# Tuning the volume per atom of SiGe (wurtzite) by biaxial strain in the (0001) plane

Goal: find the biaxial strain in the (0001) plane that brings the volume per atom of SiGe (wurtzite) to 22.08 Å³ within 0.04 Å³, using PBE calculations in GPAW 26.7.0. Runs are available only at -2.4, -1.6, -0.8 and 0 %.

Starting point: −0.8 %, with a result of 21.77 Å³. Status: the value is too low. From physics, stretching a crystal usually gives it more volume. I therefore ran 0 % next, which returned 22.07 Å³. This value is acceptable, and I stopped the search.